We search 12 crystals of three elements for a transverse speed of sound of 6.5 km/s, within 0.1 km/s, running PET-OMAD-S in UPET 0.3.1 for one candidate at a time. Earlier calculations give the following values of mean nearest-neighbour distance for the candidates:

```
candidate	structure	mean nearest-neighbour distance (Å)
CuAg3Ru4	R-3m	2.676
AlB2As3	I-4m2	2.161
LiSiGe	R3m	2.495
BaICl	P4/nmm	3.237
Al2In3As5	Imm2	2.521
Ga7BP8	Pm	2.227
ZnGeAs2	I-42d	2.441
Al2Cu5Ag	R-3m	2.484
Si3GeC4	P-43m	1.901
Ta2SiC	P4/mmm	2.391
RbKF2	P4/mmm	2.738
Ga6PN5	P31m	1.983
```

We choose candidates with one rule in mind: in earlier results for crystals of three elements, those with a larger mean nearest-neighbour distance mostly had a lower transverse speed of sound. For CuAg3Ru4, the first crystal calculated, the transverse speed of sound is 2.4 km/s. That's too low, so next is a crystal with a smaller mean nearest-neighbour distance: Si3GeC4, at 1.901 Å. It gives 6.4 km/s. This is the crystal we were looking for, so the search ends here.